# Al2CoNi (P4/mmm): setting the maximum zone-centre phonon frequency without LO shift by pressure

For Al2CoNi (P4/mmm), we search for the pressure that gives a maximum zone-centre phonon frequency without LO shift of 439.03 cm⁻¹, with a tolerance of 2.00 cm⁻¹. The calculations use LDA in the unnamed plane-wave code. You can pick from 0, 4, 8, 12 and 16 GPa, and no other settings are possible for the runs.

At 4 GPa, our first calculation gives 410.45 cm⁻¹. The value is below the target, but from a single run we cannot tell the direction. A second run at 12 GPa gives 434.10 cm⁻¹. The last step went the right way but not far enough, so we go further, to 16 GPa. That gives 444.62 cm⁻¹. The target of 439.03 cm⁻¹ lies between the results for the neighbouring settings 12 GPa and 16 GPa, but neither result is within the tolerance. The closer of the two is 12 GPa, with 434.10 cm⁻¹. A straight line between the two results reaches 439.03 cm⁻¹ at about 13.9 GPa.